Our aim was to identify, among 13 crystals of space group Cmmm that contain oxygen, a crystal with a maximum atomic spin moment of 0.58 μB to within 0.09 μB. Each candidate's maximum atomic spin moment was calculated in turn with PBE in Quantum ESPRESSO 7.5.

As a starting point, the density of states near the Fermi level of each candidate, obtained in earlier calculations, is given in the table below.

```json
[
  {"candidate": "MnWO4", "DOS within 0.2 eV of the Fermi level (states/eV per atom)": 0.28},
  {"candidate": "TaRuO4", "DOS within 0.2 eV of the Fermi level (states/eV per atom)": 0.53},
  {"candidate": "VMnO4", "DOS within 0.2 eV of the Fermi level (states/eV per atom)": 0.43},
  {"candidate": "MnPtO4", "DOS within 0.2 eV of the Fermi level (states/eV per atom)": 0.31},
  {"candidate": "VGeO4", "DOS within 0.2 eV of the Fermi level (states/eV per atom)": 0.48},
  {"candidate": "TiCrO4", "DOS within 0.2 eV of the Fermi level (states/eV per atom)": 0.28},
  {"candidate": "SrCo2O3", "DOS within 0.2 eV of the Fermi level (states/eV per atom)": 0.90},
  {"candidate": "TaCrS2O2", "DOS within 0.2 eV of the Fermi level (states/eV per atom)": 0.38},
  {"candidate": "NbCrO4", "DOS within 0.2 eV of the Fermi level (states/eV per atom)": 0.16},
  {"candidate": "PtIrO4", "DOS within 0.2 eV of the Fermi level (states/eV per atom)": 0.70},
  {"candidate": "IrSnO4", "DOS within 0.2 eV of the Fermi level (states/eV per atom)": 0.41},
  {"candidate": "VCrS2O2", "DOS within 0.2 eV of the Fermi level (states/eV per atom)": 0.43},
  {"candidate": "NbRuO4", "DOS within 0.2 eV of the Fermi level (states/eV per atom)": 0.55}
]
```

Among crystals of space group Cmmm that contain oxygen, a higher density of states near the Fermi level has generally gone together with a smaller maximum atomic spin moment in earlier results, so the search was steered accordingly.

We began with MnPtO4 and obtained a maximum atomic spin moment of 2.50 μB.

This is too high, so we turned next to a crystal with a higher density of states near the Fermi level, namely PtIrO4, whose density of states near the Fermi level is 0.70 states/eV per atom. It gave 0.09 μB.

From a linear estimate based on the last two results we expected the target near a density of states near the Fermi level of 0.62 states/eV per atom, so we took NbRuO4, the closest remaining candidate at 0.55 states/eV per atom, and obtained 0.65 μB.

The search therefore stopped with this crystal as the one being looked for.